Progress report: biaxial strain in the (0001) plane and the band gap of KYS2 (R-3m)

For KYS2 (R-3m), I want to know at which biaxial strain in the (0001) plane the band gap equals 3.320 eV to within 0.010 eV. I run GPAW 26.7.0 with HSE06@PBE at a series of settings to find out. Before these calculations, the structures had been relaxed with PBEsol. I have set up calculations at -1.5, -0.75, 0, +0.75 and +1.5 % only. Settings between these values are not possible.

At 0 % I get 3.358 eV. The value is above the target, and with a single point I cannot tell which way to move. I tried -0.75 % next and got 3.299 eV. No setting meets the tolerance. The target of 3.320 eV lies between the results for -0.75 % and 0 %, which are neighbours among the available settings, but neither result is close enough. The closer of the two is -0.75 %, at 3.299 eV. A straight line between the two results reaches the target at about -0.48 %.